### Finding the biaxial strain in the (0001) plane that gives MoP (WC type) a chosen Fermi velocity

The biaxial strain in the (0001) plane is varied until the Fermi velocity of MoP (WC type), calculated with LAK in VASP, lies within 0.06 ×10⁵ m/s of 6.12 ×10⁵ m/s. These calculations use structures previously relaxed with PBE. The choice is limited to -2, -1, 0, +1 and +2 %, since runs are possible only there.

At 0 %, the first run gives 6.43 ×10⁵ m/s. The value is too high. With one run the direction is unknown, so a second is made at +2 %, giving 5.80 ×10⁵ m/s.

A straight line through the last two runs reaches the target at about +1.0 %. The nearest available setting, +1 %, gives 6.13 ×10⁵ m/s. The result is within the tolerance, and no further run is needed.